This section asks what strain along [1-100] under uniaxial stress brings the density of CaCdPb (P-62m) to 7.446 g/cm³. A tolerance of 0.006 g/cm³ applies, and the calculations use PBEsol in GPAW 26.7.0. Runs can be carried out at -1, 0, +1 and +2 %, and at no other setting.

Starting at 0 %, the calculation returns 7.431 g/cm³. So far the value is too low. The relevant fact is that stretching a crystal usually lowers its density. Accordingly, -1 % is tried next. Its result is 7.462 g/cm³. A linear interpolation between the results for -1 % and 0 % reaches the target of 7.446 g/cm³ at about -0.5 %. That point lies between two available settings. Neither of them meets the tolerance. The closest result is 7.431 g/cm³, for 0 %.